**Screening crystals that contain lanthanum for a given formation energy**

This section asks which of 13 crystals that contain lanthanum reaches a formation energy of -2.930 eV/atom, to within 0.100 eV/atom. Candidates are calculated one by one with PBE in the unnamed plane-wave code.

The following table lists the mean atomic mass, which is known for every candidate.

```
candidate             structure  mean atomic mass (u)
KLaSn2O6                  Fm-3m                    51
LaTiO3         cubic perovskite                    47
LaCuO2                     R-3m                    59
LaZnNi2Si                  I4mm                    70
CaLa2CdAg4               P4/mmm                   108
La4Ti3O12                   R-3                    47
La7Ni3                   P6_3mc                   115
LaSc2BiO6                   R32                    53
La3Mg3Ga2Tl                 P-6                    93
NaSrLaTeO6                F-43m                    47
LiLaZrTiO6                 P2/m                    38
SrLaPd4Ge4               P4/mmm                    94
NaCa2LaTi4O12             P-42m                    31
```

Within crystals that contain lanthanum, earlier results show a trend. Those whose mean atomic mass is higher mostly have a formation energy that is higher. This trend guides which candidate is taken next.

1. The search starts with La3Mg3Ga2Tl, which gives -0.442 eV/atom.
2. Since the result is too high, LiLaZrTiO6 is chosen next for its lower mean atomic mass of 38 u. It yields -3.033 eV/atom.
3. Since the result is too low, La4Ti3O12 is chosen next for its higher mean atomic mass of 47 u. It yields -3.326 eV/atom.
4. With La4Ti3O12, the search moved away from the target despite the rule of thumb. The mean atomic mass is only part of the picture. Being below the target, this calls for a candidate with a higher mean atomic mass. LaSc2BiO6, at 53 u, gives -2.877 eV/atom.

This value is within the tolerance. The search thus ends after four runs with this crystal.